# Searching crystals that contain zirconium for a target mean nearest-neighbour distance

We have 10 crystals that contain zirconium and want one whose mean nearest-neighbour distance is 2.1259 Å, give or take 0.0300 Å. The mean nearest-neighbour distance is calculated with PBE in VASP, one candidate at a time.

Below is the mean atomic mass for every candidate, known before the search starts.

```
candidate           mean atomic mass (u)
ZrSiGe2O8 (C2)                      32.7
ZrTi3Si2Ge2 (Pmmm)                  54.5
CaZrAg2Pb2 (P-62m)                 126.9
ZrTi2PbO6 (R32)                     49.0
Li2ZrNiO4 (C2/m)                    28.5
Zr2VN3 (P-6m2)                      45.9
Zr2TiVN4 (P4mm)                     42.2
ZrHf2CN2 (C2)                       81.4
ZrSiO4 (Pmmm)                       30.6
LiScZrHfO6 (I-4)                    41.8
```

In earlier results for crystals that contain zirconium, those with a higher mean atomic mass have tended to show a larger mean nearest-neighbour distance, and we use that to choose the next candidate. The first candidate is Zr2VN3, and it gives 2.2180 Å. The result is above the target, so the next pick has a lower mean atomic mass. That is Zr2TiVN4, with 42.2 u, and it gives 2.1062 Å. The target of 2.1259 Å is met by Zr2TiVN4, at 2.1062 Å, and we stop there after two runs.